Screening crystals of two elements for a target shear modulus

The goal was to identify which of 12 crystals of two elements has a shear modulus of 76.12 GPa to within 4.00 GPa. For this purpose, the shear modulus was calculated with PET-OMat-S in UPET, one candidate after another.

Values of the volume per atom for all candidates are available from earlier calculations and are listed below.

| candidate | volume per atom (Å³) |
|---|---|
| ZnAu5 (R32) | 17.5 |
| VRu3 (Cu3Au type) | 13.7 |
| NaBr (rock salt) | 27.5 |
| TiCo3 (Cu3Au type) | 11.4 |
| InSb (zinc blende) | 36.5 |
| Ge9Sn (Imm2) | 25.1 |
| CeO2 (I4_1/amd) | 18.2 |
| ZrAl3 (I4/mmm) | 17.5 |
| Mn3Ga (Pm-3n) | 11.6 |
| HfSe (NiAs type) | 19.3 |
| BP (zinc blende) | 11.7 |
| FeNi5 (P-3m1) | 10.9 |

Earlier results for crystals of two elements show that those with a larger volume per atom mostly have a lower shear modulus, and this trend guided the choice among the candidates.

1. The first candidate, CeO2, gives a shear modulus of 21.87 GPa.
2. The value falls short of the target, and we therefore selected TiCo3, whose volume per atom of 11.4 Å³ is smaller. Its calculation gives 79.30 GPa.

This crystal is therefore the one sought, and the search ended after two runs.